Among 8 vanadium-doped crystals that contain cobalt, a crystal with a change in volume per atom of −0.90 %, within 0.05 %, is sought. Candidates are calculated one after another with PET-OMat-S, using UPET 0.3.1.

Values of the distance to the site's neighbours from earlier calculations are available for all candidates and are collected below.

```
candidate,crystal structure,defect,mean distance to neighbours (Å)
FeCo,CsCl type,"V-doped, cell of 32 atoms",2.4728
TaCo2,cubic Laves,"V-doped, cell of 24 atoms",2.7776
TaAlCo2,Heusler,"V-doped, cell of 32 atoms",2.5318
Ti3CoCuRu,P4mm,"V-doped, cell of 24 atoms",2.7814
ZrCo2Si2,I4/mmm,"V-doped, cell of 25 atoms",2.9526
Co,hcp,"V-doped, cell of 36 atoms",2.5010
TiNbCo4,F-43m,"V-doped, cell of 24 atoms",2.7593
Mn2CoNi9,P4/mmm,"V-doped, cell of 48 atoms",2.4999
```

Among vanadium-doped crystals that contain cobalt, earlier results indicate that a larger distance to the site's neighbours mostly goes with a smaller change in volume per atom. The search uses this as a guide.

Beginning with V-doped Co, the calculation yields a change in volume per atom of 0.25 %. This is above the target, so a crystal with a larger distance to the site's neighbours is taken next. The choice is V-doped Ti3CoCuRu, whose distance to the site's neighbours is 2.7814 Å, and it gives −0.72 %. As the value is too high, a candidate with a larger distance to the site's neighbours is selected, namely V-doped ZrCo2Si2, with 2.9526 Å. Its result is −1.49 %. This concludes the search without a suitable crystal. The computed values, read together with the search rule, indicate that the wanted distance to the site's neighbours lies between 2.7814 Å and 2.9526 Å. The list of untried candidates contains none in that range. The nearest result was −0.72 %, found for V-doped Ti3CoCuRu.